## Finding the pressure at which SrAs2O6 (P-31m) has the desired band gap

Calculations with LDA, run in VASP 6.6.1, are used to find the pressure that gives SrAs2O6 (P-31m) a band gap of 3.792 eV within 0.020 eV. Runs can be carried out at the following settings only: 0, 2, 4 and 8 GPa.

Starting at 0 GPa, the result is 3.681 eV.

Since the first run was made at an extreme setting and returned a value that was too low, the search can continue in one direction only. The next run used 2 GPa and gave 3.786 eV. This value meets the tolerance, and no further runs are needed.